We search 16 crystals that contain nickel for one with a bulk modulus of 103.4 GPa to within 6.0 GPa, running PBEsol calculations in GPAW one candidate at a time. Earlier work has given us the volume per atom for all candidates, shown in the following table.

```
candidate,structure,volume per atom (Å³)
GaNi3,Cu3Au type,11.063
TiNiSi,half-Heusler,14.020
Y3ScNi4Bi4,P-43m,21.169
ScNiBi,half-Heusler,19.480
CoNiSn2,P4/mmm,15.150
CoNi3,Cu3Au type,10.447
NiRu2Si2Ge,P4/mmm,12.354
NiIr,P4/mmm,12.285
YNiBi,half-Heusler,21.687
Cd3Ni,Cu3Au type,16.975
HfNiSi,half-Heusler,15.713
Ni3Si,Cu3Au type,10.409
HfNiGe,half-Heusler,16.233
CoNiPt2,I4/mmm,12.935
ScNi3,Cu3Au type,12.197
HfNiSn,half-Heusler,18.360
```

Among crystals that contain nickel, a larger volume per atom has mostly gone with a lower bulk modulus in earlier results, which helps us decide what to try.

The search begins with TiNiSi, which gives 172.6 GPa.

That is too high, so the next candidate should have a larger volume per atom: HfNiSn, with 18.360 Å³. It gives 141.3 GPa.

Too high. We move to Y3ScNi4Bi4, whose volume per atom is larger at 21.169 Å³, and get 93.5 GPa.

We need to go up, so we try a smaller volume per atom: ScNiBi at 19.480 Å³, which gives 102.3 GPa.

That meets the target of 103.4 GPa, and this crystal is the one we were after.